The aim is to find, among 11 iodine-doped crystals, one with a substitution energy of 0.491 eV (tolerance 0.070 eV). Each candidate is calculated in turn with r2SCAN+D3(BJ) in the unnamed plane-wave code.

Known changes in volume per atom from earlier calculations, per candidate:

```
candidate,crystal structure,defect,change in volume (%)
V2Se,P4/nmm,"I-doped, cell of 24 atoms",3.8
Mo3TeSeS4,Cm,"I-doped, cell of 45 atoms",2.6
Hf2TeSeS2,P3m1,"I-doped, cell of 24 atoms",-0.3
TaS2,P6_3/mmc,"I-doped, cell of 24 atoms",3.9
Bi2Te2S,R-3m,"I-doped, cell of 35 atoms",1.3
TaPt3Se4S4,P3m1,"I-doped, cell of 36 atoms",2.1
HfSeS,P-3m1,"I-doped, cell of 48 atoms",0.7
GeS2,P4_2/nmc,"I-doped, cell of 24 atoms",5.9
HfTe2,CdI2 type,"I-doped, cell of 27 atoms",0.4
PtTe2,CdI2 type,"I-doped, cell of 27 atoms",1.4
HfSe2,CdI2 type,"I-doped, cell of 27 atoms",1.7
```

In iodine-doped crystals, the change in volume per atom and substitution energy have mostly moved together in earlier results: a larger change in volume per atom, a higher substitution energy. That is used to pick the next candidate.

I started with I-doped GeS2. Result: 1.591 eV. Too high. Moving to a smaller change in volume per atom, I ran I-doped V2Se (change in volume per atom 3.8 %) and got 1.672 eV. I-doped V2Se breaks the expected trend, which shows that change in volume per atom does not account for everything. Since the value is too high, a smaller change in volume per atom is needed. I-doped Bi2Te2S, with 1.3 %, gives 0.096 eV. A linear estimate through the last two runs gives about 1.9 % in change in volume per atom. The closest candidate not yet run is I-doped HfSe2, at 1.7 %. It gives 0.608 eV. From a straight-line estimate the target should lie at a change in volume per atom of about 1.6 %. Next is I-doped PtTe2 (1.4 %), giving 0.456 eV. That is close enough to 0.491 eV to be within the tolerance, so this crystal is the one sought.